## Finding the pressure that gives Ir (fcc) a target Drude plasma energy

This search asks at which pressure the Drude plasma energy of Ir (fcc) reaches 10.375 eV, within 0.006 eV. RPBE calculations in Quantum ESPRESSO answer it. A run is possible at 0, 1.5, 3 and 4.5 GPa, and at no setting in between or beyond.

The search begins at 0 GPa, which gives 10.285 eV.

The search opens at the extreme setting, and the result falls short of the target. Settings on one side are all that is left, and the next run, at 1.5 GPa, yields 10.329 eV.

From a linear estimate through the last two points, the target lies near 3.1 GPa. We take 3 GPa, the nearest setting, and get 10.372 eV.

The target, 10.375 eV, is reached within the tolerance, and the search stops.